I wanted to know at which pressure the mean nearest-neighbour distance of Ti2SnPbO6 (P4/mmm) reaches 2.1286 Å, within 0.0020 Å. I answered this with calculations using SevenNet-0 in SevenNet 0.13.0. My runs can be set up at 0, 3, 6 and 9 GPa and nowhere else.

I started at 9 GPa, which gives 2.1064 Å. So far the value is too low. Since pressure usually brings the atoms closer together, I moved to 6 GPa, which gives 2.1170 Å. A straight line through the last two runs reaches the target at about 2.7 GPa. The nearest setting available is 3 GPa, which gives 2.1283 Å. I accepted this value, since it lies within the tolerance, and made no further runs.